## Finding the biaxial strain in the (10-10) plane that gives ZnGeO3 (R3c) the wanted density

We want to find the biaxial strain in the (10-10) plane at which ZnGeO3 (R3c) has a density of 6.349 g/cm³, give or take 0.020 g/cm³. To find it, we run PBE in VASP 6.6.1. We can only run the calculation at a fixed set of settings, namely -2, -1, 0, +1 and +2 %.

Starting at +2 %, the result is 6.041 g/cm³. The current value is too low. It is known that stretching a crystal usually lowers its density. Following that, the next setting is 0 %, with a result of 6.202 g/cm³. A straight line through the last two results hits the target at roughly -1.8 %. The nearest setting to that is -2 %, which gives 6.362 g/cm³. That is within the tolerance, so the search ends here, after three runs.